The aim here is to find the biaxial strain in the (10-10) plane that gives BN (wurtzite) a volume per atom of 5.575 Å³, within 0.020 Å³. I ran the calculations with PBEsol in GPAW. The settings are limited to -3, -2, -1 and 0 %, so any run has to use one of them.

The search began at 0 %, with a result of 5.870 Å³. The value so far is too high. Since stretching a crystal usually gives it more volume, I moved to -1 %, which gave 5.766 Å³.

Following a straight line through the last two runs leads to about -2.8 %. The nearest available setting, -3 %, gave 5.561 Å³. Since this lies within the tolerance, no further runs were needed. The search took three runs in total.

The table below lists every run described above, in the order in which I made them.

```
strain (%)	volume per atom (Å³)
0	5.870
-1	5.766
-3	5.561
```